Which of 9 crystals of space group Imma has a lattice parameter b of 7.3455 Å, within 0.0700 Å? The lattice parameter b is calculated with PBE in ABINIT, one candidate at a time. Known in advance is the mean atomic mass of each candidate, as listed here:

```
candidate  mean atomic mass (u)
SrHfO3                    62.82
ZrSnS4                    56.36
HfSnS4                    70.91
SrSnO3                    50.87
CsAlSO                    51.99
ZrPtS4                    69.09
BaSrI2F2                  86.12
TiSnS4                    49.14
Sn                       118.71
```

For crystals of space group Imma, the mean atomic mass and the lattice parameter b mostly move in opposite directions in earlier results, with a higher mean atomic mass going with a smaller lattice parameter b. The choice below follows this.

1. The first candidate is Sn, with a lattice parameter b of 6.1116 Å.
2. Since the result is too low, we pick a crystal with a lower mean atomic mass, namely BaSrI2F2 (86.12 u), and get 6.2723 Å.
3. That is too low, so the next candidate should have a lower mean atomic mass: CsAlSO, with 51.99 u. It gives 7.3175 Å.

The search among the candidates therefore ends with this crystal, whose result lies within the tolerance.